Target: mean nearest-neighbour distance of GaN (wurtzite) equal to 1.9463 Å, within 0.0005 Å. The shear strain between [1-100] and [11-20] needed is found from PET-OMat-S+D3(BJ) calculations in UPET. Only the settings 0, +2.25, +4.5 and +6.75 % are available for calculation.

A first run at +2.25 % gives 1.9497 Å.

This is too high. The direction is not known from one run, so a second run is made at 0 %. It gives 1.9538 Å.

The linear estimate is about +4.1 %. Nearest setting: +4.5 %. Result: 1.9462 Å.

The value is within the tolerance, and the search was stopped here, after three runs.